At which thickness of a film with (0001) faces does the electron affinity of Al2O3 (R-3c) reach 1.427 eV? We allow a tolerance of 0.020 eV and find the answer with HSE06@PBE calculations in GPAW 26.7.0. These calculations did not relax the structures themselves. The structures had already been relaxed with PBEsol. Before we look for an answer, keep in mind that calculations can only be run at a fixed set of settings, namely 4.3, 6.5, 8.7 and 10.8 Å.

To start, we run the calculation at 4.3 Å. It gives 1.868 eV. With 6.5 Å, the next run gives 1.607 eV. We chose this setting because the first run, made at one end of the range, gave a value that was too high, which leaves only the settings on one side. We moved in the right direction, but not far enough. So we go on to 8.7 Å and get 1.463 eV. The value moved toward the target without reaching it. The next run goes further, to 10.8 Å, and gives 1.414 eV. This is within the tolerance, so we stop. In total the search needed four runs.